Finding the biaxial strain in the (001) plane that sets the minimum direct gap of LiBr (rock salt)

This search determines the biaxial strain in the (001) plane that brings the minimum direct gap of LiBr (rock salt) to 4.84 eV (tolerance 0.01 eV). Each run is a PBE calculation in CP2K 2026.2. Runs are available only at -1, 0, +1 and +2 %.

A first calculation at 0 % yields 4.81 eV. Below target. A second point at +1 % is needed to see the direction and gives 4.74 eV.

That moved away from the target. The search turns to the other side, at -1 %, giving 4.83 eV. The result matches the target of 4.84 eV within the tolerance, so the search stops after three runs.